**Searching films that contain barium for a given band gap**

The target is a band gap of 2.437 eV, with a tolerance of 0.070 eV, among 9 films that contain barium. Each candidate is calculated separately with LDA in GPAW.

The table lists the mean nearest-neighbour distance for each candidate, as obtained in earlier calculations.

\begin{tabular}{lrrr}
\hline
candidate & crystal structure & film & mean nearest-neighbour distance (Å) \\
\hline
BaSi2(11-20) & P6/mmm & 4.1 Å & 2.6678 \\
BaS(110) & rock salt & 17.8 Å & 3.0597 \\
BaSrSnO4(001) & – & 13 Å, Sr at the surface & 2.2025 \\
BaCuP(11-20) & P6\_3/mmc & 4.1 Å & 2.4657 \\
BaSnPbO4(001) & – & 13 Å, Pb at the surface & 2.2024 \\
Ba2PCl(11-20) & R-3m & 11.4 Å & 3.0676 \\
Ba2SrS3(001) & – & 9 Å, Ba at the surface & 2.9542 \\
Ba2SnO4(001) & I4/mmm & 6.6 Å & 2.2566 \\
BaZn2As2(010) & Pnma & 4.2 Å & 2.5393 \\
\hline
\end{tabular}

Among films that contain barium, a larger mean nearest-neighbour distance has mostly gone with a smaller band gap in earlier results, so the next candidate is chosen accordingly. The first candidate is BaS(110), with a band gap of 1.512 eV. The last result lies below the target. Going to a smaller mean nearest-neighbour distance, the choice is BaSi2(11-20) with 2.6678 Å, giving 0.000 eV. This run on BaSi2(11-20) did not follow the expected trend, so the mean nearest-neighbour distance is not the only thing that counts. The search continues. To bring the value up, the next candidate has a smaller mean nearest-neighbour distance: BaSrSnO4(001) (2.2025 Å). The result is 2.858 eV. A straight line through the last two results puts the target at a mean nearest-neighbour distance of about 2.2710 Å. Of the remaining candidates, Ba2SnO4(001) comes closest with 2.2566 Å, and it gives 2.482 eV. That matches the target within the tolerance, so the search stops with this crystal.